# Crystals of three elements screened for a target elastic constant C11

Target: elastic constant C11 of 248.8 GPa, within 10.0 GPa, among 13 crystals of three elements. Method PET-OMat-S, program UPET, one candidate per run. Earlier calculations give the mean nearest-neighbour distance of all candidates. They are collected in the following table.

```
candidate,structure,mean nearest-neighbour distance (Å)
TaZnN2,P-6m2,2.191
GaNiO3,R-3,1.951
VAgTe2,R-3m,2.850
BSbP2,R3m,2.147
PdPtSi,P-62m,2.448
FeNi2Pt,R3m,2.527
Ti3Co4Ag,R-3m,2.471
Al2SbP,P-4m2,2.494
AlBP2,R3m,2.087
K4PbP2,R-3m,3.090
TaAlN2,P-6,2.027
MnFeSb,P-62m,2.586
TaWSe8,P422,2.648
```

In earlier results for crystals of three elements, the elastic constant C11 is mostly lower where the mean nearest-neighbour distance is larger. This was taken as a guide for the search among crystals of three elements.

For MnFeSb, taken first, the elastic constant C11 is found to be 123.3 GPa. To raise the value, TaZnN2 is calculated (mean nearest-neighbour distance 2.191 Å, smaller): 452.9 GPa. From a straight line through the latest two points, a mean nearest-neighbour distance of about 2.436 Å is expected. PdPtSi (2.448 Å) is calculated next: 268.1 GPa. Linear estimate: mean nearest-neighbour distance about 2.475 Å. The closest remaining candidate is Ti3Co4Ag, at 2.471 Å. Result: 251.2 GPa. This matches the target within the tolerance, and the search ends with this crystal.